The question is which of 11 crystals that contain arsenic has a band gap of 0.744 eV, within 0.030 eV. The band gap is calculated with PBEsol in GPAW with local orbitals, one candidate after the other. The structures used here come from an earlier relaxation with r2SCAN.

The mean atomic mass is already known for each candidate:

```
candidate,structure,mean atomic mass (u)
AlGa3In2Sb2As4,C2,84
Ga2InAsP2,I-4m2,65
PdPt3As8,R-3,108
Be2SiSnSb2As2,P1,70
Be2SiGeAsP3,P1,36
ScAs2S4I,P4/mmm,56
Be2SiGeAs4,I-4,52
GeAs2Te2S2,Cm,77
BAs,zinc blende,43
Al2InSbAs2,Imm2,73
PdPtAs4,P2_1/c,100
```

The search relies on a rule for crystals that contain arsenic. From earlier results, those with a higher mean atomic mass mostly show a smaller band gap. First candidate: Al2InSbAs2. Result: 0.407 eV. This is too low. So a crystal with a lower mean atomic mass is next: Be2SiGeAs4, with 52 u. It gives 0.600 eV. A straight line through the last two results points to a mean atomic mass of about 36 u. So Be2SiGeAsP3, with 36 u, is next. This gives 0.733 eV. This is the crystal the search looked for.